### Finding a given density among crystals of space group R-3m

We look for a density of 9.432 g/cm³, within 0.300 g/cm³, among 12 crystals of space group R-3m. Each candidate gets its own PBE calculation in VASP 6.6.1.

The table lists the mean atomic mass of each candidate, which is already known:

| candidate | mean atomic mass (u) |
|---|---|
| CoPtSe2 | 103 |
| MgPb3Se4 | 120 |
| Sc8AlGaN10 | 30 |
| ZrTa3C4 | 85 |
| AuPO2 | 65 |
| ScTlS2 | 78 |
| In2AuPtGe2 | 128 |
| In2SbN | 91 |
| PtPb3S8 | 89 |
| Sc2Hf2InN5 | 63 |
| KNdO2 | 54 |
| AgAu | 152 |

Among crystals of space group R-3m, those with a higher mean atomic mass mostly have a higher density. We use this trend to choose the next candidate.

First comes AgAu. The calculated density is 14.181 g/cm³. This is too high. The next candidate should have a lower mean atomic mass. In2SbN, at 91 u, gives 7.288 g/cm³. A straight line through the last two results puts the target at a mean atomic mass of about 110 u. Of the remaining candidates, CoPtSe2 comes nearest, at 103 u. It gives 9.318 g/cm³. The result matches the target within the tolerance. The search ends with this crystal after three runs.